The strain along [001] under uniaxial stress at which the volume per atom of Al4SbAs2P (Pm) reaches 23.95 Å³, within 0.01 Å³, was determined by calculations with PET-MAD-S 1.6 in UPET. Only -0.75, 0, +0.75 and +1.5 % are available as settings for these runs.

First, a run at 0 % was made, giving 23.86 Å³.

So far the value is too low. The next setting, +0.75 %, was picked on the side indicated by the fact that stretching a crystal usually gives it more volume, and it gave 23.94 Å³. This lies within the tolerance, and the search was stopped after two runs.